The band gap of ZrHf3O8 (P-4m2) is to be brought to 4.497 eV, with a tolerance of 0.010 eV, by varying the biaxial strain in the (001) plane. All values are obtained from PBE calculations in VASP. Calculations can be carried out at the following settings only: -3, -2, -1 and 0 %.

A first run is made at 0 %, and a value of 4.359 eV is obtained. The first run was made at the extreme setting, and the value obtained is too low. Only settings on one side remain, so −2 % is taken next. It gives 4.501 eV. The target of 4.497 eV is thus met within the tolerance, and the search is complete after two runs. Interpolation between the calculated points places exactly 4.497 eV at roughly −1.94 %.